Which of these 10 crystals of four elements has an effective electron mass of 0.49 mₑ, to within 0.02 mₑ? We find out by calculating candidates one after another with optB86b-vdW in VASP. All structures used here come from an earlier relaxation with PBEsol.

Earlier calculations give the following band gap for each candidate.

\begin{tabular}{lrr}
\hline
candidate & structure & band gap (eV) \\
\hline
SiGeSeS3 & P1 & 1.910 \\
ZrHf2Pb3O9 & Amm2 & 2.695 \\
Ca3BPO3 & P6\_3/mmc & 2.531 \\
CdPbSeS & R3m & 0.541 \\
Ca4SbBr2N & I-4m2 & 1.370 \\
BaSrZr2O6 & Amm2 & 3.319 \\
LaYAl2O6 & I-42m & 3.710 \\
KLuMgH6 & P3m1 & 1.568 \\
K3NaTe2O6 & P-3 & 3.569 \\
YScAlN3 & I4mm & 0.365 \\
\hline
\end{tabular}

The choice is guided by earlier results for crystals of four elements, where a larger band gap usually came with a larger effective electron mass. Our first run is on SiGeSeS3, which gives 0.71 mₑ. That is too high, so we move to a crystal with a smaller band gap: Ca4SbBr2N, at 1.370 eV. It gives 0.42 mₑ. The straight line through the two most recent results hits the target at about 1.500 eV in band gap. Nearest remaining is KLuMgH6, at 1.568 eV, giving 0.48 mₑ. That matches the target of 0.49 mₑ, and the search ends with this crystal.